We search among 13 crystals that contain hafnium for one with a formation energy of −1.47 eV/atom within 0.10 eV/atom, computing one candidate at a time with PBE in GPAW. The following table gives the mean nearest-neighbour distance of the candidates, as obtained in earlier calculations.

| candidate | structure | mean nearest-neighbour distance (Å) |
|---|---|---|
| HfAl2 | cubic Laves | 2.7956 |
| Hf2TiCN2 | Imm2 | 2.2204 |
| HfSi4C5 | R3m | 1.9129 |
| HfNi2W | Pmmm | 2.6480 |
| Hf4AlInC2 | P-6m2 | 2.4745 |
| HfRuC | P-62m | 2.3711 |
| HfTa2Si6 | C222 | 2.6071 |
| HfVAlC | P-6m2 | 2.3238 |
| Hf6Sn2B | P-62m | 2.7627 |
| Zr3Hf4Mn | Pmm2 | 3.0194 |
| KHf2BiO6 | Amm2 | 2.1547 |
| Hf2GeSnO8 | Cmm2 | 2.0021 |
| HfTiPb2O6 | Pmm2 | 2.0540 |

Earlier results for crystals that contain hafnium show that those with a larger mean nearest-neighbour distance mostly have a higher formation energy. This guides the choice of the next candidate.

The first candidate is HfTiPb2O6, and its formation energy comes out as −2.38 eV/atom.

Too low. Next comes HfRuC, with a larger mean nearest-neighbour distance of 2.3711 Å. We obtain −0.31 eV/atom.

A straight line through the two latest results points to a mean nearest-neighbour distance near 2.1934 Å. Of the candidates left, Hf2TiCN2 (2.2204 Å) fits best. It gives −1.46 eV/atom.

This crystal is the one the search looks for, and the search ends after three runs.